Goal: an effective hole mass of 0.636 mₑ, within 0.040 mₑ. Candidates: 12 crystals that contain chlorine. Method: PBE in CP2K, one candidate per run. The band gap of every candidate is known from earlier calculations. Here they are.

```
candidate,structure,band gap (eV)
Li5PS4Cl2,Amm2,2.61
Tl3BrCl2,P-6m2,2.20
CaHClO,P6_3mc,5.20
CsPbI2Cl,P4/mmm,1.47
CsAu3SbCl,P3m1,0.71
Li4Br3Cl,Pm-3m,5.13
Ba3CaCl8,Pm-3m,4.69
CsPbICl2,Pmmm,2.64
Na6TeSCl2,C2,2.07
Li2BrCl,P4/mmm,5.36
Hf4As2BrClO4,P1,1.18
YTl2AuCl6,Fm-3m,2.04
```

We choose by band gap. For crystals that contain chlorine, a larger band gap has mostly gone with a larger effective hole mass.

The calculation for CsPbICl2 comes first. It gives an effective hole mass of 1.054 mₑ.

That is too high. So a crystal with a smaller band gap is next: Hf4As2BrClO4, with 1.18 eV. It gives 0.636 mₑ.

So this is the crystal we wanted. It meets 0.636 mₑ.